The goal is a mean nearest-neighbour distance of 2.760 Å for TaBiSe4 (P-6m2), within 0.001 Å. We vary the biaxial strain in the (0001) plane and calculate each setting with PBE+D3(BJ) in GPAW 26.7.0. Only -3, -1.5, 0, +1.5 and +3 % are available as settings for the runs.

Starting at 0 %, we obtain 2.751 Å. So far the result is too low. We know that stretching a crystal usually moves its atoms apart, so the next run uses +1.5 % and gives 2.759 Å. This meets the target of 2.760 Å within the tolerance, which ends the search after two runs.